**BP (wurtzite): matching a target mean nearest-neighbour distance by varying the shear strain between [1-100] and [11-20]**

We searched for the shear strain between [1-100] and [11-20] that gave BP (wurtzite) a mean nearest-neighbour distance of 1.9368 Å, within 0.0020 Å. The calculations used r2SCAN in VASP. Runs were possible only at 0, +2.25, +4.5 and +6.75 %.

The first run was at 0 %. It gave 1.9571 Å. The first run sat at the edge of the available settings, and its value came out too high. That left one side to search. +2.25 % came next and gave 1.9467 Å. The linear estimate from the last two runs was about +4.4 %. The nearest setting we could use was +4.5 %. There the value was 1.9368 Å. That fell within the tolerance. No further run was needed.